For ZrVP (Pnma), the biaxial strain in the (100) plane that brings the density to 6.393 g/cm³ within 0.006 g/cm³ was sought through calculations with r2SCAN in VASP. The settings available for the runs are limited to -1.5, -1, -0.5 and 0 %.

At 0 %, the first calculation yielded 6.269 g/cm³. Because stretching a crystal usually lowers its density, a value that is too low indicates on which side the next setting should lie. Accordingly, -1 % was tried, with a result of 6.349 g/cm³. A straight line through the last two runs reaches the target at about -1.55 %. The nearest available setting, -1.5 %, gave 6.389 g/cm³. The target of 6.393 g/cm³ was thus met within the tolerance, and no further runs were made.